### Matching a target substitution energy within a set of lead-doped crystals that contain selenium

The 12 candidates are lead-doped crystals that contain selenium, and the aim is a substitution energy of 1.12 eV within 0.10 eV. Calculations use r2SCAN+rVV10 in the unnamed plane-wave code, one candidate per run. Earlier calculations give the following values of change in volume per atom for the candidates.

```
candidate,crystal structure,defect,change in volume (%)
Sb2Te2Se,R-3m,"Pb-doped, cell of 35 atoms",-0.020
Hf2SnSe3S3,P3m1,"Pb-doped, cell of 36 atoms",0.762
Ga2In2Se3S,P3m1,"Pb-doped, +1% biaxial strain in the (0001) plane, cell of 32 atoms",0.857
In3AgP2Se2,P-4m2,"Pb-doped, cell of 32 atoms",1.445
HgSe,P3_221,"Pb-doped, cell of 24 atoms",0.461
TiSe2,CdI2 type,"Pb-doped, cell of 27 atoms",3.682
SrYCuSe3,Cmcm,"Pb-doped, cell of 36 atoms",3.203
Cu3PSe4,Pmn2_1,"Pb-doped, cell of 32 atoms",4.325
Ga2Ag2TeSe3,Fmm2,"Pb-doped, cell of 32 atoms",1.685
Sb2TeSe2,R3m,"Pb-doped, cell of 35 atoms",0.373
Bi3SbTe5Se,Cm,"Pb-doped, cell of 40 atoms",-0.012
BiSbTe2Se,P1,"Pb-doped, cell of 30 atoms",-0.653
```

Earlier results for lead-doped crystals that contain selenium show that those with a larger change in volume per atom mostly have a higher substitution energy. This was used to guide the choice.

1. The search starts with Pb-doped Sb2TeSe2, for which a substitution energy of −0.47 eV is obtained.
2. Since the last value falls short of the target, a candidate with a larger change in volume per atom is chosen. Pb-doped Ga2Ag2TeSe3 (1.685 %) gives 1.06 eV.

With this, a crystal matching the target of 1.12 eV is identified. The search ends here.